A sequence of runs with LDA in CP2K is carried out to identify the strain along [110] under uniaxial stress at which the minimum direct gap of SiO2 (rutile) equals 5.571 eV within 0.020 eV. The settings considered here are restricted to -1.2, 0, +1.2 and +2.4 %.

The first run, at 0 %, yields 5.681 eV. The value is too high. To determine which way the setting should be changed, a further run is performed at +1.2 %, which gives 5.563 eV. With this value, the target of 5.571 eV is met within the tolerance, so the search was ended after two runs.